The question is at which pressure the lattice parameter a of In2AsP (P-4m2) reaches 4.2905 Å, within 0.0030 Å. I answer it with PBE calculations in CP2K 2026.2. My calculations are restricted to the settings 0, 0.5, 1 and 2 GPa, so I cannot evaluate any value in between.

My first calculation is at 0 GPa, with a result of 4.3082 Å.

So far the value is too high. It is known that pressure usually shortens the lattice parameters. I therefore choose 0.5 GPa as the next setting and obtain 4.2956 Å.

The last change was correct in direction but insufficient. The run at 1 GPa gives 4.2831 Å.

No available setting meets the tolerance. The target of 4.2905 Å lies between the results for 0.5 GPa and 1 GPa, which are neighbouring settings, but neither result is close enough. The closer of the two is 0.5 GPa, at 4.2956 Å. A straight line between the two results reaches 4.2905 Å at about 0.70 GPa.